Finding the pressure that gives SmO (rock salt) a desired mean nearest-neighbour distance

To find out which pressure gives SmO (rock salt) a mean nearest-neighbour distance of 2.51 Å, within 0.01 Å, we carry out a series of LAK calculations in VASP 6.6.1. Calculations are available only at the following settings: 0, 3, 6 and 12 GPa.

The search opens with a run at 0 GPa, which gives 2.56 Å.

With the result too high, we can rely on a simple physical fact: pressure usually brings the atoms closer together. The setting that this suggests next is 6 GPa, and it gives 2.51 Å.

This is close enough to 2.51 Å to end the search, which took two runs in total.